### Finding the biaxial strain in the (001) plane that gives MgZn2CdO4 (Cm) the wanted in-plane stress

The question addressed here is at which biaxial strain in the (001) plane the in-plane stress of MgZn2CdO4 (Cm) reaches -1.3 GPa, within 0.3 GPa, and calculations with MACE at the MACE-MPA-0 level are used to answer it. It should be kept in mind that the available settings are limited to -2, -1, +1 and +2 %.

The search begins at +2 %, where the result is 2.5 GPa. The result so far was too high, and since more stretching needs more tensile stress, the next run used +1 %, which gave 1.3 GPa. Drawing a straight line through the last two points suggests roughly -1.2 %, so the run is made at the nearest setting, -1 %, which yields -1.3 GPa. The result is therefore close enough to the target, and the search concluded after three runs.